### Which of the crystals that contain copper reaches the wanted mean nearest-neighbour distance

The aim here is to find which of 13 crystals that contain copper has a mean nearest-neighbour distance of 2.631 Å within 0.010 Å, calculating the mean nearest-neighbour distance with PET-OMat-S in UPET 0.3.1 for one candidate at a time. Each candidate's mean atomic mass, available before the search, appears in the table below.

```
candidate       structure  mean atomic mass (u)
InCo2Cu              P3m1                  74.1
BaFeCuAs2           I-4m2                  81.3
LaCuGe           P6_3/mmc                  91.7
NiCuPdSn            F-43m                  86.8
FeCu3Se2S2           Cmm2                  58.6
Ti6NbCu4Mo           Pmmm                  60.9
La4Al12CuAgAu2       I4mm                  72.2
In2CuAu2Sb            R3m                 134.8
AlCuPt               P3m1                  95.2
Ca2Cu6P5           I4/mmm                  47.4
Zr2CoCu                Pm                  76.2
MgCu2SnTe4            I-4                  97.6
CoNiCuMo            I-4m2                  69.3
```

The choice of candidates was guided by a trend seen earlier for crystals that contain copper: where the mean atomic mass is higher, the mean nearest-neighbour distance is mostly larger as well.

The first calculation, for InCo2Cu, gives a mean nearest-neighbour distance of 2.540 Å.

Since the result lies below the target, the next candidate has a higher mean atomic mass. It is LaCuGe, at 91.7 u, and it gives 2.745 Å.

A linear estimate from the two latest results places the target near a mean atomic mass of 81.9 u, so BaFeCuAs2, whose mean atomic mass of 81.3 u is the closest among those remaining, is next. It gives 2.628 Å.

The value is close enough to 2.631 Å to identify this crystal as the one sought, after three runs.